Adjusting thickness of a film with (001) faces to reach a target minimum direct gap for MgSe (rock salt)

I want the thickness of a film with (001) faces that brings the minimum direct gap of MgSe (rock salt) to 3.02 eV, within 0.01 eV, and I find it through r2SCAN calculations in VASP. Runs are possible at 5.4, 8.2, 10.9 and 13.6 Å, and at no settings outside this list.

At 13.6 Å, the first calculation yields 2.85 eV. Because the first run, at the end of the range, gave a value that was too low, I could only move in one direction. I chose 8.2 Å and obtained 3.04 eV. The results at 8.2 Å and 13.6 Å bracket the target. A run at 10.9 Å, in between, gives 3.02 eV. With that, the target is met and no further runs are needed.